Finding a desired formation energy among crystals of three elements

We look among 10 crystals of three elements for one with a formation energy of -0.6969 eV/atom, within 0.0500 eV/atom. The formation energy is calculated for one candidate at a time, with PBEsol in Quantum ESPRESSO 7.5.

Earlier calculations provide the following values of mean nearest-neighbour distance.

```
candidate          mean nearest-neighbour distance (Å)
HfTa2Si6 (C222)                                  2.585
YInO3 (P3m1)                                     2.206
Zr2VB6 (R-3m)                                    1.991
ZrTiSi2 (P2_1/m)                                 2.528
ZrNb3C4 (Pm-3m)                                  2.249
Hf4ZnAu (C2/m)                                   2.899
SrWSe4 (I4_1/a)                                  2.461
Co3Sn2S2 (R-3m)                                  2.281
In6MoO12 (R-3)                                   2.020
MgHfN2 (I4_1/amd)                                2.192
```

This trend holds for crystals of three elements in earlier results: a larger mean nearest-neighbour distance mostly means a higher formation energy. It guides the next choice.

1. The first candidate is Co3Sn2S2. Its formation energy comes out at -0.4369 eV/atom.
2. Too high, so a crystal with a smaller mean nearest-neighbour distance is tried: MgHfN2, at 2.192 Å, which gives -1.6173 eV/atom.
3. A straight line through the last two results puts the target at a mean nearest-neighbour distance of about 2.261 Å. Of the remaining candidates, ZrNb3C4 comes nearest, at 2.249 Å. It gives -0.7107 eV/atom.

This crystal matches the target of -0.6969 eV/atom. No further candidates are needed.